Finding the pressure at which GaInO3 (I4/mcm) reaches a target minimum direct gap

At which pressure does the minimum direct gap of GaInO3 (I4/mcm) reach 0.52 eV, within 0.01 eV? We answer this with PBE calculations in Quantum ESPRESSO 7.5. In this exercise, calculations are limited to 0, 3, 6, 9 and 12 GPa.

Our first run is at 0 GPa. The result is 0.47 eV.

With 3 GPa, the next run gives 0.52 eV. This is the only direction left, because the first run used the last setting at one end of the range and its value was too low. This lies within the tolerance of the target, so no further runs are needed.